This example shows how to search for the strain along [001] under uniaxial stress that brings the uniaxial stress of TiC (rock salt) to −11.02 GPa, within 1.00 GPa. Each run is a PBEsol calculation in VASP 6.6.1. Only the following settings are available for the runs: -2, -1, +1 and +2 %.

The first run, at −1 %, gives −5.30 GPa. With the value currently too high, we can use the fact that more stretching needs more tensile stress. This points us to −2 %, which gives −11.22 GPa. That is close enough to the target of −11.02 GPa, and we can stop. For the record, interpolation between the runs puts exactly −11.02 GPa at about −1.97 %.